Which share of C replaced by Si gives C (diamond) a volume per atom of 7.125 Å³, within 0.700 Å³? Runs with PET-MAD-S 1.6 in UPET settle it. The available settings are 0, 37.5, 50, 87.5 and 100 %, and no others can be run.

A run at 87.5 % yields 17.232 Å³.

The result is too high, and a single run cannot tell which way to move. At 50 % it is 10.345 Å³.

The last two results, joined by a straight line, hit the target at about 32 %. A run at 37.5 %, the nearest setting, gives 9.114 Å³.

By a straight line through the last two points, the target lies at about 17 %. 0 % is the nearest setting and gives 5.623 Å³.

No available setting reaches 7.125 Å³ within the tolerance. The results for 0 % and 37.5 %, which are neighbours, enclose it. Of these, 0 % is closer, giving 5.623 Å³. Drawing a straight line between them, the target is met near 16 %.